Question: which biaxial strain in the (001) plane gives InPd5As (P4/mmm) a density of 10.18 g/cm³, to within 0.01 g/cm³? Runs with MACE at the MACE-MPA-0 level settle it. The possible settings are -1, 0, +1 and +2 %, and no others.

The first run, at 0 %, gives 10.27 g/cm³.

+1 % is run next, because the value is too high and stretching a crystal usually lowers its density. It gives 10.18 g/cm³.

The target, 10.18 g/cm³, is met within tolerance, and the search ends.